Question: at which pressure does the minimum direct gap of Ca2ZrHfS6 (R3) reach 1.56 eV, within 0.01 eV? Answered by calculations with PBE in GPAW 26.7.0. Available settings for the runs: 0, 2, 4 and 8 GPa. No other values can be run.

At 8 GPa the first run gives 1.46 eV.
The starting setting was the end of the available range, and its value was too low. The search can move in one direction only. Next: 4 GPa, giving 1.53 eV.
A straight line through the last two runs reaches the target at about 2.3 GPa. Nearest available setting 2 GPa: 1.57 eV.
The target was 1.56 eV, and this result is within tolerance. Done.